At which pressure does the mean nearest-neighbour distance of HfNb3N4 (R-3m) reach 2.182 Å, within 0.001 Å? Calculations with PBEsol in Quantum ESPRESSO 7.5 answer this. The possible settings are 0, 2, 4, 6 and 8 GPa. Values between them were not calculated.

A first calculation at 0 GPa yields 2.198 Å. The last result was too high. In general, pressure usually brings the atoms closer together. This led to 2 GPa as the next setting, with a result of 2.194 Å. The last two runs define a straight line. It meets the target at about 8.0 GPa. The next run is at 8 GPa, the nearest setting. The result is 2.182 Å. This is close enough to the target. The search took three runs in all.